This entry records a search among 10 crystals with the zinc-blende structure for one with a minimum direct gap of 5.4 eV, within 0.2 eV. Candidates are calculated one after another with PBEsol+SOC, using Elk 10.4.9. These calculations start from structures that had already been relaxed with PBEsol.

For each candidate, the mean atomic mass is known in advance:

```
candidate  mean atomic mass (u)
BeSe                       44.0
CdSe                       95.7
LaAs                      106.9
BeTe                       68.3
TiC                        29.9
BAs                        42.9
BeS                        20.5
SnC                        65.4
BeO                        12.5
CdTe                      120.0
```

For crystals with the zinc-blende structure, previous results suggest that the minimum direct gap is mostly smaller when the mean atomic mass is higher, and the candidates are chosen with this in mind. The first calculation, for BeO, gives a minimum direct gap of 7.4 eV. The result exceeds the target, so a crystal with a higher mean atomic mass is needed. BeSe, with 44.0 u, gives 4.1 eV. On a linear estimate, the target corresponds to a mean atomic mass near 31.6 u. Among the remaining crystals TiC is closest, at 29.9 u, and its result is 0.3 eV. For TiC the result moves away from the target, which shows that the mean atomic mass does not decide everything. As the result is too low, the search moves to a lower mean atomic mass, choosing BeS (20.5 u). This gives 5.5 eV. With 5.5 eV, BeS meets the target of 5.4 eV. This required four runs in all.